Adjusting biaxial strain in the (001) plane to reach a target mean nearest-neighbour distance in GeSnPb6 (P-42m)

Target for this series: a mean nearest-neighbour distance of 2.911 Å for GeSnPb6 (P-42m), within 0.001 Å, by adjusting the biaxial strain in the (001) plane. Calculations are done with PBE in the unnamed plane-wave code. No settings other than -0.75, 0, +0.75 and +1.5 % could be computed in this series.

At -0.75 %, the result was 2.900 Å. Since the value so far is too low and stretching a crystal usually moves its atoms apart, the search continued with 0 %. This run gave 2.905 Å. A linear estimate from the last two results places the target near +0.90 %. The run at +0.75 %, the closest setting available, gave 2.910 Å. The result agrees with the target of 2.911 Å within the tolerance, so no further runs are needed. The search took three runs.